**Matching a desired effective hole mass within crystals that contain molybdenum**

This study searches 13 crystals that contain molybdenum for an effective hole mass of 0.6 mₑ within 0.1 mₑ. Each candidate is evaluated in turn with PBEsol as implemented in SIESTA 5.4.2.

The band gap of each candidate, known from earlier calculations, is listed below.

| candidate | structure | band gap (eV) |
|---|---|---|
| WMoO6 | P2_1 | 1.099 |
| Nb2MoO8 | Cmm2 | 1.155 |
| W3MoSe12 | P4 | 0.465 |
| Li12CrMoN8 | P-4m2 | 1.934 |
| CaMo2PbO8 | I-4 | 2.597 |
| W3MoS12 | P4 | 0.967 |
| SrMoO4 | I4_1/a | 3.530 |
| Li12MoTeN8 | P-4m2 | 2.629 |
| Ta2MoO8 | Cmm2 | 1.002 |
| BaMo2PbO8 | I-4 | 3.082 |
| Li12WMoN8 | P-4m2 | 2.836 |
| MoSnPbO6 | P312 | 0.696 |
| TaVMoO8 | Cm | 0.980 |

The choice of candidates is guided by the observation, from earlier results for crystals that contain molybdenum, that a larger band gap tends to coincide with a larger effective hole mass. The first candidate, Li12CrMoN8, gives an effective hole mass of 1.3 mₑ. The result is above the target, so W3MoS12, with a smaller band gap of 0.967 eV, is calculated next and gives 1.7 mₑ. Contrary to expectation, W3MoS12 takes the result further from the target. The band gap is thus not all that matters, and the search proceeds. With the value too high, a smaller band gap is sought, and W3MoSe12 (0.465 eV) is selected. It returns 0.6 mₑ. This crystal therefore meets the criterion of 0.6 mₑ, and the search concludes after three runs.